Using PBE in VASP, we calculate the surface energy of 12 films with (0001) faces one after the other until one of them comes within 0.06 J/m² of 0.61 J/m².

We start from results that are already available. Earlier calculations give the following values of mean nearest-neighbour distance for the candidates.

| candidate | crystal structure | film | mean nearest-neighbour distance (Å) |
|---|---|---|---|
| NiIr2(0001) | CdI2 type | 19.2 Å | 2.584 |
| HfPd3(0001) | P6_3/mmc | 7.0 Å | 2.753 |
| GaP(0001) | R-3m | 12.9 Å | 2.341 |
| Mg3Cd(0001) | P6_3/mmc | 5.1 Å | 3.104 |
| Te(0001) | P3_121 | 11.9 Å | 3.112 |
| WSi2(0001) | P6_222 | 11.1 Å | 2.506 |
| Ag3As(0001) | P6_3/mmc | 4.8 Å | 2.871 |
| Y2O3(0001) | R-3c | 7.6 Å | 2.164 |
| Pd(0001) | hcp | 4.6 Å | 2.768 |
| GaMoSi(0001) | P3_212 | 11.0 Å | 2.573 |
| NbSi2(0001) | P6_222 | 8.8 Å | 2.580 |
| ScAu3(0001) | P6_3/mmc | 4.8 Å | 2.776 |

In films with (0001) faces, as earlier results show, the surface energy mostly decreases as the mean nearest-neighbour distance becomes larger. This served as our guide in the search.

Our first candidate, NbSi2(0001), gives a surface energy of 2.25 J/m². To bring the value down, we take Te(0001), which has a larger mean nearest-neighbour distance (3.112 Å). This gives 0.33 J/m². A straight-line estimate through the latest two results gives a mean nearest-neighbour distance of about 3.034 Å. Of the candidates not yet calculated, Mg3Cd(0001) lies nearest, at 3.104 Å, and yields 0.57 J/m². Since this crystal meets the target, we stop here.